This part looks for a crystal among 14 films with (110) faces whose work function is 3.519 eV, with a tolerance of 0.060 eV. Candidates are calculated one after the other with PBEsol, using GPAW.

From previous calculations, the mean nearest-neighbour distance is known for all of the candidates. These values are collected in the table.

```
candidate        crystal structure                    film  mean nearest-neighbour distance (Å)
TiRu(110)                CsCl type                  17.2 Å                                 2.60
VWGe4(110)                    C2/m                  12.2 Å                                 2.62
LiIn(110)                CsCl type                   9.4 Å                                 2.95
GaFe2Co3(110)               P4/mmm                   6.0 Å                                 2.39
ZrTaSi4(110)                  F222                   8.5 Å                                 2.55
AlCo(110)                CsCl type                  12.0 Å                                 2.42
AlGa2Co4Sn(110)                  –  8 Å, Sn at the surface                                 2.43
TiMoN(110)                  I4_1md                   7.4 Å                                 1.98
TiGa(110)                   P4/mmm                  21.6 Å                                 2.77
TiCuRu2(110)                P4/mmm                   4.3 Å                                 2.52
CsBa2(110)                       –  8 Å, Ba at the surface                                 4.54
Re2Si(110)                  I4/mmm                  10.3 Å                                 2.51
AlNi2Cu(110)                  Pmm2                   4.2 Å                                 2.43
SrSi2(110)                I4_1/amd                  14.0 Å                                 2.60
```

Among films with (110) faces, the work function has mostly been found to decrease as the mean nearest-neighbour distance becomes larger in earlier results, so this helped decide which candidate to try next. CsBa2(110) is calculated first, with a result of 2.457 eV. Since the result is below the target, a crystal with a smaller mean nearest-neighbour distance is chosen next. This is LiIn(110), whose mean nearest-neighbour distance is 2.95 Å, and it gives 3.469 eV. This is within the tolerance of the target, so this crystal is the one that was looked for.